**Effect of strain along [001] under uniaxial stress on the volume per atom of NaBF4 (Cmcm)**

At which strain along [001] under uniaxial stress does the volume per atom of NaBF4 (Cmcm) reach 12.271 Å³, within 0.020 Å³? Calculations with MACE-MPA-0+D3(BJ) in MACE answer this. The data set covers -1.2, 0, +1.2 and +2.4 % and no other settings.

At +2.4 %, the first run gives 12.332 Å³. Because stretching a crystal usually gives it more volume, a value that is too high calls for a move to +1.2 %. The run with +1.2 % gives 12.229 Å³. No setting meets the target. +1.2 % and +2.4 % are neighbours, and the target of 12.271 Å³ lies between their results. Neither result is within the tolerance. The closest is +1.2 %, with 12.229 Å³. A straight line between the two results reaches 12.271 Å³ at about +1.7 %.